### Solution sheet: elastic constant C33 of crystals that contain aluminium

The candidates are 11 crystals that contain aluminium. The goal is an elastic constant C33 of 252.22 GPa, within 10.00 GPa. We calculate the elastic constant C33 of one candidate after another, with r2SCAN+rVV10 in the unnamed plane-wave code.

Each candidate has a known volume per atom from earlier calculations. See the table.

| candidate | volume per atom (Å³) |
|---|---|
| Al2S3 (R-3c) | 17.126 |
| GaAlP2 (P-4m2) | 20.282 |
| MgHfAl2O6 (P4/mmm) | 9.386 |
| MnAl (P4/mmm) | 13.276 |
| YSc2AlO6 (R3) | 11.419 |
| HfAl2PbO6 (P4/mmm) | 10.053 |
| YAlInN3 (P3m1) | 11.767 |
| Ba4TaNbAl2O12 (I4/mmm) | 12.754 |
| ScAlCu2O4 (P-3m1) | 11.211 |
| CaHfAl2O6 (P4/mmm) | 9.607 |
| AlGa5N6 (P3m1) | 11.148 |

We choose by volume per atom. For crystals that contain aluminium, a larger volume per atom has mostly gone with a lower elastic constant C33.

The calculation for MnAl comes first. It gives an elastic constant C33 of 124.59 GPa.

Below the target. The next candidate, HfAl2PbO6, has a smaller volume per atom of 10.053 Å³. It gives 371.42 GPa.

Draw a straight line through the last two results. It meets the target at a volume per atom of about 11.609 Å³. So we try YAlInN3, whose volume per atom is 11.767 Å³. It gives 410.49 GPa.

The rule of thumb did not hold for YAlInN3. Its result moved away from the target. The volume per atom is not all that counts. The search goes on. Since the result is above the target, we pick Ba4TaNbAl2O12, with a larger volume per atom of 12.754 Å³. Result: 251.72 GPa.

This crystal matches the target. The search ends.